## Finding the biaxial strain in the (001) plane that gives V3B2 (P4/mbm) the wanted refractive index at 193 nm

We want to find the biaxial strain in the (001) plane at which V3B2 (P4/mbm) has a refractive index at 193 nm of 1.644, give or take 0.020. To find it, we run PBEsol in VASP 6.6.1. The set of possible runs is limited to -1.6, -0.8, 0, +0.8 and +1.6 %.

Our first setting is 0 %, and it gives 1.494.

We're below the target, and from one run we can't see which way to go. The next run, at +1.6 %, gives 1.383.

Using a straight line through the two latest runs, we'd expect the target at about -2.16 %. We run the nearest setting, -1.6 %, and get 1.767.

If we draw a straight line through the last two runs, it reaches the target at about -0.57 %. The nearest setting we can use is -0.8 %, and that gives 1.630.

That is within the tolerance, so the search ends here, after four runs.